Using PBEsol in VASP, we calculate the Young's modulus of 10 crystals of space group R-3c one by one until one reaches 51 GPa within 6 GPa.

Each candidate already has a calculated volume per atom, shown in the table.

| candidate | volume per atom (Å³) |
|---|---|
| LuBS3 | 20.41 |
| NaS3N | 18.31 |
| In2Se3 | 25.49 |
| MgCO3 | 9.28 |
| CdCS3 | 19.59 |
| IrF3 | 12.12 |
| InBO3 | 10.51 |
| CdSe3C | 22.87 |
| AlH3 | 7.98 |
| SO3 | 7.77 |

The search draws on earlier results for crystals of space group R-3c, in which the Young's modulus is mostly lower where the volume per atom is larger.

We begin with CdSe3C, which gives 39 GPa.

The value falls short, so we move to CdCS3, with a smaller volume per atom of 19.59 Å³. It returns 50 GPa.

It is the crystal the search is after, so no further candidate is checked.